## Finding the biaxial strain in the (010) plane at which ZrHf3 (Pmm2) has the desired volume per atom

At what biaxial strain in the (010) plane does the volume per atom of ZrHf3 (Pmm2) reach 21.8 Å³, within 0.1 Å³? This is determined by calculations with PBEsol in the unnamed plane-wave code. The runs are restricted to the settings -2.4, -1.2, 0, +1.2 and +2.4 %. Intermediate values cannot be computed.

The search begins at +1.2 %, with a result of 22.2 Å³.

As stretching a crystal usually gives it more volume, and the present result is too high, the setting 0 % lies on the appropriate side. Its run gives 21.8 Å³. This is within the tolerance, and the search ends here.